This section describes a search for the biaxial strain in the (100) plane at which the calculated band gap of Si3SnO8 (C2/m) equals 5.463 eV within 0.020 eV. All runs used HSE06@PBE as implemented in GPAW 26.7.0. All calculations used structures that had been relaxed beforehand with r2SCAN. Runs are available at -0.5, 0, +0.5 and +1 % and at no other settings.

The first run, at −0.5 %, gives 5.577 eV. Since the first run was made at an extreme setting and the value obtained was too high, the remaining settings all lie on one side. Of these, +0.5 % is the next, and it gives 5.374 eV. From the last two runs, a linear estimate puts the target at approximately +0.06 %. At 0 %, the closest available setting, the value is 5.475 eV. As this falls within the tolerance, the search stops, having taken three runs in total.